### Screening crystals of two elements for a given minimum direct gap

The aim is to find which of 9 crystals of two elements has a minimum direct gap of 8.9 eV, within 0.2 eV. The minimum direct gap is calculated for one candidate at a time with rev-vdW-DF2 in CP2K.

The following table gives the volume per atom of every candidate. These values come from earlier calculations.

| candidate | structure | volume per atom (Å³) |
|---|---|---|
| TiO2 | Pbcn | 10.36 |
| ZnS | NiAs type | 16.76 |
| MoS2 | P6_3/mmc | 18.01 |
| P2Se5 | Fdd2 | 28.06 |
| SiO2 | P3_121 | 12.36 |
| ZrO2 | I4_1/amd | 14.43 |
| BN | zinc blende | 5.95 |
| OsO4 | C2/c | 15.95 |
| TiC | zinc blende | 13.11 |

For crystals of two elements, earlier results indicate that the minimum direct gap is mostly smaller when the volume per atom is larger. This rule guided the next choice. P2Se5 is calculated first. Its minimum direct gap is 0.3 eV. The value is under the target. Next is TiO2, whose volume per atom is smaller, at 10.36 Å³. The result is 2.6 eV. The result is too low, so a crystal with a smaller volume per atom is chosen next: BN, with 5.95 Å³. It gives 8.8 eV. The search ends here, as this crystal fits the target. In total, three runs were made.